The aim is to find, among 10 crystals that contain titanium, one with a density of states near the Fermi level of 0.28 states/eV per atom ± 0.04 states/eV per atom. Candidates are calculated one by one with revTPSS in VASP. Relaxation of the structures was done earlier with LDA, not with the method used here.

Known values of the mean atomic mass for all candidates:

| candidate | mean atomic mass (u) |
|---|---|
| TiTaWMo (Cmm2) | 127.2 |
| TiRe (Cmmm) | 117.0 |
| TiNbPb2O6 (P4/mmm) | 65.1 |
| TiW (Cmmm) | 115.9 |
| ZrTiGe2 (Amm2) | 71.1 |
| HfTiTa2Si4 (Pmm2) | 87.6 |
| TiTa (Cmmm) | 114.4 |
| Ti3Co3Si2Ge (P-6) | 49.9 |
| TiMo (Cmmm) | 71.9 |
| ZrTiN2 (P-6m2) | 41.8 |

In earlier results for crystals that contain titanium, mean atomic mass and density of states near the Fermi level mostly rise together. We pick candidates with this in mind.

We start with TiMo, which gives 1.07 states/eV per atom.

To bring the value down, a crystal with a lower mean atomic mass is chosen. This is ZrTiN2 (41.8 u), which gives 0.26 states/eV per atom.

This crystal matches the target. No further candidates are needed.